Identification of a crystal of prescribed effective hole mass among crystals that contain gallium

For 10 crystals that contain gallium, the effective hole mass is computed one by one with mBJ using VASP, until a value of 2.327 mₑ within 0.080 mₑ is found. Prior to these calculations, all structures were relaxed using PBEsol.

Values of the band gap are available for all candidates from earlier calculations. They are set out in the following table.

```
candidate           band gap (eV)
AlGa2B3N6 (Cm)              4.249
AlGa2BN4 (Pm)               3.978
Al10GaInN12 (C2/m)          4.645
Sc2GaInO6 (P-3m1)           4.194
Ga2InSb3 (R3)               0.328
AlGaIn2P4 (R3m)             1.780
Ga4SbAs2P (P-42m)           1.023
YScGaN3 (P3m1)              1.733
ScGaO3 (R3c)                5.947
ScGa3O6 (R3)                5.418
```

Among crystals that contain gallium, those with a larger band gap have mostly been found to have a larger effective hole mass as well. The choice is guided accordingly.

The first crystal calculated is AlGa2BN4, with an effective hole mass of 0.723 mₑ. Since the result is too low, a larger band gap is required. The candidate ScGa3O6 (5.418 eV) gives 2.295 mₑ. This is the crystal that was sought, and the search ends after two runs.